## Fermi velocity of AlRu (CsCl type) as a function of strain along [001] under uniaxial stress

The task is to find the strain along [001] under uniaxial stress at which the Fermi velocity of AlRu (CsCl type) reaches 6.39 ×10⁵ m/s, within 0.01 ×10⁵ m/s. TASK calculations in VASP provide the answer. These calculations use structures previously relaxed with r2SCAN. The setup permits calculations at -3.6, -2.4, -1.2 and 0 % and at no other settings.

The search begins at 0 %, which gives 6.19 ×10⁵ m/s. The search opens at the extreme end of the range, and the result there is too low. That leaves settings on one side only. We run -1.2 % next and obtain 6.21 ×10⁵ m/s. The last step goes the right way but not far enough, so the next run moves on to -3.6 %. It gives 6.39 ×10⁵ m/s. That result meets the tolerance, and the search ends after three runs.